We want to know at which biaxial strain in the (001) plane the volume per atom of Cd3Te2Se (Imm2) comes to 31.915 Å³, allowing a deviation of 0.030 Å³. Calculations with bond-order in LAMMPS 22 Jul 2025 give the answer. You may choose only among 0, +0.75, +1.5 and +2.25 %, since no other settings can be run.

At +1.5 %, the first run gives a value of 32.125 Å³. At this point the value is too high. It is known that stretching a crystal usually gives it more volume, so the search moves to 0 %. The result there is 31.715 Å³. The last two runs define a straight line, which crosses the target at about +0.73 %. At +0.75 %, the nearest available setting, the result is 31.922 Å³. This is within the tolerance, so the search ends after three runs.